At which biaxial strain in the (001) plane does the density of La2Sb (I4/mmm) reach 6.56 g/cm³, within 0.02 g/cm³? PBE calculations in VASP answer this. Runs can be done only at -2, -1, 0, +1 and +2 %.

Starting point: 0 %, giving 6.72 g/cm³. So far the result is too high, and stretching a crystal usually lowers its density. The search therefore moves to +2 % and obtains 6.55 g/cm³. The result is close enough to 6.56 g/cm³, and the search ends here. Between the runs, interpolation gives about +1.88 % for a value of exactly 6.56 g/cm³.